At which pressure does the volume per atom of H2C3S2 (P2_1/c) reach 11.1 Å³, within 0.1 Å³? This is answered by calculations with rVV10 in VASP 6.6.1. We can perform runs at 0, 1.5, 3, 4.5 and 6 GPa, but at no other settings.

At 0 GPa, the starting point, the calculation gives 13.4 Å³. The value so far is too high. Since pressure lowers the volume per atom, the next run moves to 1.5 GPa, which gives 12.5 Å³. From the last two results a linear estimate of 3.8 GPa follows. The nearest available setting to this is 4.5 GPa, which gives 11.4 Å³. A straight line through the last two runs reaches the target at about 5.3 GPa. The nearest available setting is 6 GPa, which gives 11.1 Å³. The deviation from the target is now within the tolerance. The search therefore ends after four runs.